**Identification of a crystal with a specified surface energy among films with (001) faces**

Among 11 films with (001) faces, a crystal with a surface energy of 1.92 J/m² (tolerance 0.07 J/m²) was sought. Each candidate was calculated in turn with PBE in Quantum ESPRESSO.

From earlier calculations, the mean nearest-neighbour distance was available for every candidate:

\begin{tabular}{lrrr}
\hline
candidate & crystal structure & film & mean nearest-neighbour distance (Å) \\
\hline
Sc2InN3(001) & Immm & 4.8 Å & 2.2500 \\
AgCl(001) & rock salt & 8.4 Å & 2.7769 \\
Sc2Pt(001) & Pnma & 8.3 Å & 2.6401 \\
SiO2(001) & P4\_12\_12 & 8.9 Å & 1.5959 \\
InP(001) & rock salt & 8.3 Å & 2.7285 \\
ZrSnO4(001) & I4\_1/amd & 5.2 Å & 2.0405 \\
HfN(001) & rock salt & 6.8 Å & 2.2100 \\
MnS(001) & rock salt & 5.1 Å & 2.5254 \\
Al12W(001) & Im-3 & 7.6 Å & 2.6892 \\
Ni3Pt(001) & C2/c & 5.5 Å & 2.4873 \\
In2B(001) & Pnnm & 9.5 Å & 2.3230 \\
\hline
\end{tabular}

Among films with (001) faces, earlier data showed mean nearest-neighbour distance and surface energy mostly moving in opposite directions: a larger mean nearest-neighbour distance usually meant a lower surface energy. Candidates were picked accordingly.

The search started with InP(001), which gave 0.40 J/m².

The value was below the target. HfN(001) followed, with a smaller mean nearest-neighbour distance of 2.2100 Å, and yielded 1.43 J/m².

A straight-line estimate through the two latest results pointed to a mean nearest-neighbour distance near 1.9633 Å. Among the candidates left, ZrSnO4(001) (2.0405 Å) was closest. Its result was 1.78 J/m².

Since the value fell short of the target, SiO2(001) was chosen for its smaller mean nearest-neighbour distance of 1.5959 Å. The result was 1.88 J/m².

The result met the target of 1.92 J/m² within the tolerance, so this was the crystal being sought.